Among 12 crystals of four elements, I searched for the one whose minimum direct gap is 2.76 eV, with a tolerance of 0.10 eV. I calculated the minimum direct gap for each candidate in turn using PBEsol in SIESTA 5.4.2. For each candidate, the formation energy is known from earlier calculations, as shown in the following table.

```
candidate           formation energy (eV/atom)
MgAl4PbO8 (F-43m)                      −2.6087
CsTlICl (P4mm)                         −1.5351
Mg2ZnSe2S (Cmc2_1)                     −1.0896
SrZr2SnO6 (Pmm2)                       −3.1066
BaSc2ZrO6 (I-42m)                      −3.4089
Al3Ga2As2P3 (R3m)                      −0.4510
MgZnCd2O4 (Pm)                         −1.5991
Ca2LaTaO6 (C2/m)                       −3.3335
Ga4InAs2P3 (Cm)                        −0.3212
Al3In2AsP4 (R3m)                       −0.3871
Y2ScAlO6 (R-3)                         −3.5582
YAl2InO6 (P-3m1)                       −2.8616
```

Since earlier results for crystals of four elements show that a higher formation energy mostly means a smaller minimum direct gap, I used the formation energy to decide where to look next. My first calculation was for Al3Ga2As2P3, with a result of 1.39 eV. Because the result was too low, I looked for a lower formation energy and chose CsTlICl at −1.5351 eV/atom. I got 2.54 eV. A straight line through the last two results puts the target at a formation energy of about −1.7425 eV/atom. Of the candidates left, MgZnCd2O4 (−1.5991 eV/atom) comes nearest, and it gave 0.56 eV. Against my expectation, MgZnCd2O4 moved the result away from the target. So other things besides the formation energy must play a role, and I carried on. To bring the result up, I went to Y2ScAlO6, which has a lower formation energy (−3.5582 eV/atom). Its result was 4.38 eV. I drew a straight line through my last two results, which reaches the target at a formation energy of roughly −2.7274 eV/atom. I therefore chose MgAl4PbO8, whose formation energy is −2.6087 eV/atom, and got 2.78 eV. This crystal is the one I was looking for, so the search ended there.